Adjustment of the share of S replaced by Se to reach a chosen volume per atom for CdS (zinc blende)

For CdS (zinc blende), we look for the share of S replaced by Se giving a volume per atom of 29.817 Å³, accepting results within 0.200 Å³. The calculations use PBE in VASP 6.6.1. Calculations can be carried out only at 0, 25, 50, 75 and 100 %, so any answer is restricted to these settings.

We start at 75 %, which gives 28.850 Å³. Since the value is too low and one run gives no sense of direction, 100 % is tried next. The result is 29.814 Å³. That is within the tolerance of the target value, and no further runs are needed.